In this section, 14 crystals of the CsCl type were searched for one with a Debye temperature of 309.70 K to within 10.00 K. The runs were made one after another with MACE-MPA-0 in MACE 0.3.16.

The table below lists the mean nearest-neighbour distance of the candidates, taken from earlier calculations.

| candidate | mean nearest-neighbour distance (Å) |
|---|---|
| AlRu | 2.61 |
| AlCo | 2.47 |
| FeRh | 2.61 |
| LiHg | 2.88 |
| ZrRh | 2.86 |
| CoSi | 2.38 |
| TaMo | 2.80 |
| TiCo | 2.58 |
| AlIr | 2.61 |
| CaHg | 3.29 |
| LuMg | 3.23 |
| YRh | 2.98 |
| MgAg | 2.89 |
| InPd | 2.85 |

In choosing among the candidates, use was made of earlier results for crystals of the CsCl type: those with a larger mean nearest-neighbour distance had mostly shown a lower Debye temperature. The first candidate was YRh, whose Debye temperature came out at 274.06 K. As the value was below the target, MgAg was calculated next, having a smaller mean nearest-neighbour distance, 2.89 Å. It gave 250.35 K. For MgAg, the value moved away from the target rather than toward it. This showed that the mean nearest-neighbour distance did not decide everything, and the search was continued. As the value was below the target, TaMo was calculated next, having a smaller mean nearest-neighbour distance, 2.80 Å. It gave 311.84 K. The crystal examined last was accordingly the one being looked for.